Which of the crystals that contain aluminium has the wanted effective electron mass

Search over 12 crystals that contain aluminium for an effective electron mass of 0.093 mₑ, within 0.020 mₑ. Method: PBE. Program: CP2K. One candidate per run.

Known minimum direct gap, taken from earlier calculations, per candidate:

| candidate | structure | minimum direct gap (eV) |
|---|---|---|
| Y4AlGa3N8 | P-4 | 2.0 |
| Al2In2SbP3 | Cmm2 | 0.4 |
| LaY2AlO6 | P3m1 | 3.1 |
| Sc5AlN6 | R3 | 1.8 |
| Li2AlInSe4 | I-4 | 2.1 |
| AlGa2InS6 | R3 | 0.9 |
| AlGaInN3 | Imm2 | 1.0 |
| ScAlBi2O6 | P-6m2 | 1.5 |
| ScAlN2 | P-6m2 | 1.7 |
| TaAl2SbO8 | P2 | 2.5 |
| AlGaCu2O4 | P2/m | 1.2 |
| ScAlGaInSe6 | Cm | 0.6 |

Trend for crystals that contain aluminium: larger minimum direct gap, mostly larger effective electron mass. Used to guide the search. ScAlBi2O6 is calculated first. It gives 0.286 mₑ. The result is above the target. ScAlGaInSe6 has a smaller minimum direct gap (0.6 eV) and is tried next. It gives 0.137 mₑ. Too high. Next is a crystal with a smaller minimum direct gap, Al2In2SbP3 at 0.4 eV. Result: 0.106 mₑ. That matches 0.093 mₑ. Search done after three runs.